Let us find the biaxial strain in the (001) plane at which In4SbP3 (P-43m) reaches a volume per atom of 28.495 Å³, to within 0.020 Å³. We try settings one at a time, calculating each with tblite at the GFN1-xTB level. Only the settings 0, +0.8, +1.6 and +2.4 % are open to us, so we work with these.

As a starting point we take 0 %, which gives 28.225 Å³. So far the result is too low. Here it helps that stretching a crystal usually gives it more volume. Following that, we move to +0.8 %, which gives 28.361 Å³. A straight line through the last two runs reaches the target at about +1.59 %. The nearest available setting is +1.6 %, and it gives 28.491 Å³. The result falls within the tolerance, so the search is finished after three runs.